# The bulk modulus of crystals of space group Cm that contain phosphorus and the search for a match

Which of 11 crystals of space group Cm that contain phosphorus comes to a bulk modulus of 193.09 GPa, within 4.00 GPa, is found by calculating the candidates one after another with PET-OMat-S in UPET.

For each of the candidates, the formation energy is known from previous calculations:

| candidate | formation energy (eV/atom) |
|---|---|
| Al4SbAs2P | -0.3990 |
| Al2Ga2PN3 | -0.6403 |
| AlIn2As2P | -0.3233 |
| TaNb2P3 | -0.9642 |
| Al6SbAs4P | -0.4300 |
| TaNb5As3P3 | -0.8058 |
| Al3GaB2As5P | -0.1600 |
| In5BP6 | -0.1430 |
| AlGa3Au2P6 | -0.1875 |
| Ga5InAs2P4 | -0.3450 |
| Al5InAs3P3 | -0.4859 |

Among crystals of space group Cm that contain phosphorus, a higher formation energy has mostly gone together with a lower bulk modulus in earlier results, and the search makes use of this.

The calculation for Al5InAs3P3, the first candidate, gives 70.79 GPa.

Since the value falls short, the search moves to TaNb5As3P3, whose formation energy of -0.8058 eV/atom is lower. It gives 175.55 GPa.

Too low, so we move to a lower formation energy. The choice is TaNb2P3, whose formation energy is -0.9642 eV/atom, and its result is 191.39 GPa.

With this, the target of 193.09 GPa is met within the tolerance, and the search among the crystals is over.